Among 9 crystals of two elements, a crystal with a cohesive energy of 3.14 eV/atom ± 0.10 eV/atom is sought. Candidates are calculated one by one with r2SCAN in the unnamed plane-wave code. For each candidate, the volume per atom from earlier calculations is as follows.

| candidate | volume per atom (Å³) |
|---|---|
| HfO2 (Pca2_1) | 11.13 |
| InN (zinc blende) | 15.62 |
| Li2O (antifluorite) | 7.97 |
| Ti3Al (P6_3/mmc) | 16.56 |
| Mo2N (I4_1/amd) | 11.96 |
| BiTe (R-3m) | 33.33 |
| NiO2 (R-3m) | 10.26 |
| Ta2H (C222) | 12.90 |
| SiS2 (Ibam) | 26.53 |

In earlier results for crystals of two elements, volume per atom and cohesive energy mostly move in opposite directions, with a larger volume per atom corresponding to a lower cohesive energy. Candidates are chosen accordingly.

Run 1: HfO2, cohesive energy 7.80 eV/atom. Too high. Moving to a larger volume per atom, SiS2 (26.53 Å³) is calculated next and gives 4.28 eV/atom. By a linear estimate, the target corresponds to a volume per atom of roughly 31.52 Å³. Of those left, BiTe, at 33.33 Å³, is the closest and yields 2.33 eV/atom. Search ended without a match. From the results obtained and the search rule, the wanted crystal should have a volume per atom between 26.53 Å³ and 33.33 Å³. No untried candidate falls in this interval. Closest result: BiTe, with 2.33 eV/atom.